Looking through crystals of space group Pmma for the shear modulus we are after

Take 8 crystals of space group Pmma. We look for a shear modulus of 13 GPa, with a tolerance of 3 GPa. We calculate one crystal after another with PET-OMAD-S in UPET 0.3.1. From earlier calculations, we already know the volume per atom of each candidate. Here they are.

| candidate | volume per atom (Å³) |
|---|---|
| TaPt | 15.9 |
| ZrHfNb2W2 | 18.7 |
| ZrHfV2W2 | 16.9 |
| ZrHfTa2W2 | 18.8 |
| MgCd | 20.5 |
| ZrTiTa2W2 | 17.6 |
| IrW | 14.7 |
| ScTi | 19.8 |

Among crystals of space group Pmma, earlier results link the two properties. A larger volume per atom mostly comes with a lower shear modulus. That guides the next choice.

First up is ZrTiTa2W2, which gives 63 GPa. Too high. We move to ZrHfTa2W2, whose volume per atom is larger at 18.8 Å³. That gives 47 GPa. That is too high. So we want a crystal whose volume per atom is larger. We take MgCd, with a volume per atom of 20.5 Å³. It gives 15 GPa. That result falls inside the tolerance. The search ends here with this crystal, after three runs.